### Finding the thickness of a film with (11-20) faces at which LiCuBrCl (P3m1) reaches a target electron affinity

For LiCuBrCl (P3m1), the thickness of a film with (11-20) faces is sought at which the electron affinity equals 2.61 eV to within 0.01 eV. The runs use HSE06 in the unnamed plane-wave code. Relaxation of the crystal structures had been done with PBEsol before the present calculations. Calculations can be done at 3.9, 7.8, 11.6 and 15.5 Å and at no other setting.

A first calculation at 7.8 Å yields 2.37 eV.

The value is too low. Since a single run does not show the direction, a second one follows at 11.6 Å and gives 2.59 eV.

Since the last step fell short, the next run goes further, to 15.5 Å, and gives 2.61 eV.

The result lies close enough to 2.61 eV, so the search stops after three runs.